We are looking for a crystal among 13 crystals of three elements whose band gap is 2.66 eV, to within 0.10 eV. Each candidate is calculated with mBJ in VASP, one after the other. Before these calculations, the structures had already been relaxed with r2SCAN.

For each candidate we already know the mean atomic mass, as shown below.

| candidate | mean atomic mass (u) |
|---|---|
| Hf3Si3N8 (R3) | 52 |
| La4PtO8 (Cmmm) | 68 |
| Zr3N2O3 (Cmc2_1) | 44 |
| Mg2AgSb (Heusler) | 70 |
| TiGeO4 (I4_1/a) | 31 |
| NbAlO4 (P2/c) | 31 |
| ZrTi2O6 (Immm) | 31 |
| PbZrO3 (Pnma) | 69 |
| SnSiO4 (Cc) | 35 |
| V2Pb3O8 (C2) | 65 |
| Ga2InN3 (Imm2) | 49 |
| In3AsP2 (Imm2) | 80 |
| Al2CdS4 (I-4) | 42 |

Among crystals of three elements, a higher mean atomic mass has mostly gone together with a smaller band gap in earlier results. That trend helps decide which candidate to try next.

The first candidate is Hf3Si3N8, and its band gap comes out as 3.91 eV. The target lies lower, so we went to a crystal with a higher mean atomic mass: La4PtO8, at 68 u, which gives 2.65 eV. This crystal is the one we were looking for, so the search stops here.